## Which of the films with (100) faces has the wanted electron affinity

Using AM05 in SIESTA, we calculate the electron affinity of candidates from a set of 12 films with (100) faces, one at a time, until one lies within 0.200 eV of 4.514 eV. The table below lists the mean nearest-neighbour distance of each candidate, taken from earlier calculations.

```
candidate        crystal structure                     film  mean nearest-neighbour distance (Å)
GaIn4As4P(100)               I-4m2                    8.4 Å                                 2.57
AlGa3O6(100)                     –  12 Å, Al at the surface                                 1.87
Ga2O3(100)                       –  12 Å, Ga at the surface                                 1.88
TiSnO4(100)                  I-4m2                    3.9 Å                                 1.91
Si3Sn2C(100)                  Imm2                   11.2 Å                                 2.16
Cs5Sr2Sb3(100)              I4/mmm                   11.7 Å                                 3.58
Ga3InO6(100)                     –  12 Å, In at the surface                                 1.90
ZrHfO4(100)                   P2_1                   10.1 Å                                 2.05
Zn5TeSe2S2(100)              I-4m2                    4.0 Å                                 2.36
BaIF(100)                   P4/nmm                    9.2 Å                                 2.89
NbCuO3(100)                   C2/m                    5.1 Å                                 1.84
SrZnNF(100)                 P4/nmm                    7.3 Å                                 2.17
```

Among films with (100) faces, a larger mean nearest-neighbour distance mostly goes with a smaller electron affinity, according to earlier results. That helps us decide which candidate to try.

Our first candidate, Zn5TeSe2S2(100), gives an electron affinity of 2.841 eV. We are below the target. The next crystal, AlGa3O6(100), has a smaller mean nearest-neighbour distance (1.87 Å) and gives 4.435 eV. This is the one we were looking for, found after two runs.